**Finding the number of layers that gives Ga2TeSe (R3m) a target band gap**

Which number of layers brings the band gap of Ga2TeSe (R3m) to 0.803 eV, within 0.070 eV? Calculations with GLLB-SC in GPAW can answer this. The crystal structures had been relaxed with PBE+D3(BJ) before these calculations. The available settings are limited to 1, 2, 3 and 4 layers, so the answer has to be taken from among these.

At 3 layers, the calculation gives 1.181 eV.

The value is above the target. Since one point does not indicate the direction, I tried 2 layers next, which gave 1.673 eV.

This took the value further from the target. A run on the other side, at 4 layers, gave 0.770 eV.

With the result inside the tolerance, the search stops at this point.